**Among films with (110) faces: a crystal with a specified electron affinity**

Calculations with PBE0@PBE in GPAW 26.7.0 are run on one candidate at a time to find which of 14 films with (110) faces has an electron affinity of 3.97 eV, within 0.10 eV. Before the calculations, the structures were relaxed using PBE. The band gap of each candidate, from earlier calculations, is listed below.

```
candidate       crystal structure                     film  band gap (eV)
InP(110)              zinc blende                    4.2 Å            3.2
AgGaS2(110)                 I-42d                    4.1 Å            4.3
HfSiO4(110)              I4_1/amd                    4.7 Å            6.5
Rb2K3Cl5(110)                   –  11 Å, Rb at the surface            6.2
Pb2SeS(110)                P4/mmm                    6.1 Å            2.7
AgPS3(110)                   C2/m                   22.6 Å            3.3
InAlN2(110)                 I-42d                    6.7 Å            2.6
SnS(110)                     Pnma                    5.7 Å            2.1
SiGeO4(110)                C222_1                   15.2 Å            6.6
SrCa2H2F4(110)                  –   10 Å, H at the surface            6.3
CdTe(110)             zinc blende                    7.0 Å            2.8
MgO(110)                rock salt                    7.5 Å            4.2
AlAs(110)             zinc blende                   10.1 Å            2.1
NaH(110)                rock salt                    8.5 Å            4.3
```

Earlier results for films with (110) faces show that those with a larger band gap mostly have a smaller electron affinity, which guides the choice.

The search starts with SiGeO4(110), which gives 3.45 eV. Below target. Next is Rb2K3Cl5(110), whose band gap is smaller, at 6.2 eV. It returns 0.74 eV. Rb2K3Cl5(110) runs against the expected trend and moves away from the target. Other factors besides the band gap play a part. The search continues. As the value is below the target, SnS(110) is chosen next for its smaller band gap of 2.1 eV. It yields 3.92 eV. The result is close enough to the target, and the search among crystals stops here.